The aim is a crystal among 12 crystals that contain aluminium whose band gap is 2.16 eV, within 0.10 eV. The band gap is obtained with revPBE+D3(BJ) in CP2K 2026.2 for one candidate after another. Structures used here come from an earlier relaxation with PBE.

Below, each candidate is listed with its known mean atomic mass.

```
candidate   structure  mean atomic mass (u)
AlCuS2          I-42d                  38.7
AlGaIn2P4          Cm                  56.3
AlIn2SbAs2       Imm2                  88.0
Al2GaP3        Cmc2_1                  36.1
AlH3             R-3c                   7.5
LaAl2BiO6         R32                  49.8
Al2GaBr9        P-3m1                  70.2
Al5As2PN2         R3m                  34.4
AlInAsP          Pmm2                  61.9
Al3GaO6           R-3                  24.7
AlGaIn2N4          Cm                  47.8
AlP          wurtzite                  29.0
```

The choice among crystals that contain aluminium is guided by earlier results. Within crystals that contain aluminium, a higher mean atomic mass mostly comes with a smaller band gap.

First, AlInAsP is calculated: 0.93 eV. Too low, so the search moves to a lower mean atomic mass. AlCuS2, with 38.7 u, gives 1.58 eV. By a straight line through the two latest results, the target lies near a mean atomic mass of 18.0 u. The nearest remaining candidate is Al3GaO6, with 24.7 u, which gives 4.59 eV. A linear estimate from the last two results gives a mean atomic mass of about 36.0 u. Of the remaining candidates, Al2GaP3 (36.1 u) is closest. It yields 1.79 eV. A straight line through the last two results puts the target at a mean atomic mass of about 34.6 u. Al5As2PN2 comes nearest among those left, at 34.4 u, and gives 0.00 eV. The result for Al5As2PN2 moved away from the target, against the rule of thumb. So the mean atomic mass is not all that counts, and the search goes on. Since the value is below the target, AlP is chosen for its lower mean atomic mass of 29.0 u. Its result is 2.17 eV. This crystal meets the target of 2.16 eV, so the search stops here.